This section describes a search for the biaxial strain in the (001) plane that brings the mean nearest-neighbour distance of Ga3AsPN (Cm) to 2.127 Å, within 0.001 Å. All runs use PBEsol in VASP. Runs can be carried out at -2, -1, 0, +1 and +2 % only.

At 0 %, the starting point, the calculation returns 2.113 Å. The present value is too low. As stretching a crystal usually moves its atoms apart, the appropriate next setting is +2 %. The calculation at this setting gives 2.127 Å. The deviation from 2.127 Å is within the tolerance. The search is therefore complete after two runs.